From a set of 11 crystals that contain cadmium, a crystal with a band gap of 0.56 eV, within 0.07 eV, is to be found by successive SCAN calculations with VASP 6.6.1. The crystal structures were not relaxed in these calculations but taken from a prior relaxation with rev-vdW-DF2. For every candidate, the mean atomic mass is already available and is listed below.

| candidate | mean atomic mass (u) |
|---|---|
| CdGeTeSe (P-6m2) | 97.90 |
| CdSnS2 (P4mm) | 73.81 |
| CdSnTeS (Pmn2_1) | 97.69 |
| CdSn3O4 (P4mm) | 66.57 |
| CdSnP2S6 (R-3) | 48.54 |
| Cd4Se3S (P4/mmm) | 89.83 |
| Mg2CdSnS4 (Pmm2) | 51.00 |
| CdSnP2S6 (R3) | 48.54 |
| CdSnO2 (P4/nmm) | 65.78 |
| CdSn3O4 (Cm) | 66.57 |
| Mg2CdSnO4 (Pmm2) | 42.97 |

In previous results for crystals that contain cadmium, the mean atomic mass and the band gap tend to move in opposite directions, so a higher mean atomic mass is taken to indicate a smaller band gap when candidates are selected.

The search begins with Mg2CdSnS4, for which a band gap of 0.73 eV is calculated.

Since this result is too high, a crystal with a higher mean atomic mass is selected next: CdSnO2, with 65.78 u, which gives 1.13 eV.

Contrary to expectation, the result for CdSnO2 departs further from the target. The mean atomic mass thus provides only a partial guide, and the search goes on. As the result is too high, CdSnS2 is calculated next, its mean atomic mass of 73.81 u being higher. It yields 0.00 eV.

A lower mean atomic mass is sought next because the value is too low, and CdSn3O4 (P4mm), with a mean atomic mass of 66.57 u, gives 0.52 eV.

This crystal is therefore the one sought, and the search was ended after four runs.